# Searching crystals that contain gallium for a target band gap

The search is for a crystal among 9 crystals that contain gallium whose band gap is 1.75 eV, within 0.10 eV. Candidates are calculated one at a time with PBE in Quantum ESPRESSO 7.5.

The table below lists the mean nearest-neighbour distance of each candidate, taken from calculations made earlier.

| candidate | structure | mean nearest-neighbour distance (Å) |
|---|---|---|
| La2ScGaO6 | P4/mmm | 2.13 |
| Ga5Sb2As3 | R3m | 2.53 |
| YGaH2O4 | Pm | 1.44 |
| ScGaN2 | Pna2_1 | 2.00 |
| GaCd3N | Pm-3m | 2.51 |
| LaGa2BiO6 | R3 | 2.07 |
| Cr6GaBi | P-6m2 | 2.49 |
| AlGaCu2O4 | C2/m | 1.90 |
| Al2Ga3As3P2 | R3m | 2.43 |

Previous results for crystals that contain gallium show mean nearest-neighbour distance and band gap mostly moving in opposite directions, those with a larger mean nearest-neighbour distance having a smaller band gap. This guides the selection. For Cr6GaBi, the first candidate, the calculated band gap is 0.00 eV. To raise the value, a crystal with a smaller mean nearest-neighbour distance is needed. LaGa2BiO6, with 2.07 Å, gives 3.00 eV. A linear estimate from the last two results places the target near a mean nearest-neighbour distance of 2.25 Å. The closest remaining candidate is La2ScGaO6, at 2.13 Å, which yields 2.95 eV. This is too high, so a crystal with a larger mean nearest-neighbour distance comes next: Al2Ga3As3P2, with a mean nearest-neighbour distance of 2.43 Å. It gives 0.92 eV. Across four runs, the search narrowed the mean nearest-neighbour distance of the wanted crystal to the interval from 2.13 Å to 2.43 Å, as the results and the guiding rule require. The candidate list holds no untried crystal in that interval, and the search ends without a result. The closest value obtained was that of Al2Ga3As3P2, 0.92 eV.